The aim here is to find the shear strain between [11-20] and [1-100] at which ZnAlGaO4 (R3m) attains a mean nearest-neighbour distance of 1.9064 Å, to within 0.0005 Å. The answer comes from calculations with LDA, run in CP2K. Calculations are available only at the following settings: 0, +1.12, +2.25 and +3.38 %.

An initial run is made at 0 %, and it gives 1.9125 Å.

Since the first run already used an extreme setting and its result came out too high, there was no choice about the direction of the next step. That step was +1.12 %, with a result of 1.9094 Å.

Drawing a straight line through the last two points places the target near +2.2 %. The run is made at +2.25 %, the nearest possible setting, and returns 1.9064 Å.

The value is acceptably close to 1.9064 Å, and no further runs are required.